At which strain along [0001] under uniaxial stress does the volume per atom of MgZnO2 (R-3m) come to 9.50 Å³, within 0.01 Å³? This was determined from PBEsol calculations in VASP. Within this study, runs can be made at -2, -1, 0, +1 and +2 % and at no other setting.

We started at 0 %, which gives 9.55 Å³. At this stage the result was too high. It is known that stretching a crystal usually gives it more volume, so -2 % was chosen next, giving 9.45 Å³. A straight line through the last two runs reaches the target at about -1.0 %. The nearest available setting, -1 %, gives 9.50 Å³. With 9.50 Å³ at -1 %, the search ends after three runs.